Target density of AlCuSiSe4 (I-4): scan over biaxial strain in the (001) plane

The task was to find the biaxial strain in the (001) plane at which the density of AlCuSiSe4 (I-4) reached 4.50 g/cm³, within 0.01 g/cm³. This was answered with calculations using PET-OMat-S in UPET. Runs could be carried out only at -3, -1.5, 0, +1.5 and +3 %.

Starting at 0 %, the calculation returned 4.43 g/cm³.

The value at that point was too low. Since stretching a crystal usually lowers its density, the next run used −1.5 %, which gave 4.51 g/cm³.

The value fell within the tolerance around the target of 4.50 g/cm³, which ended the search.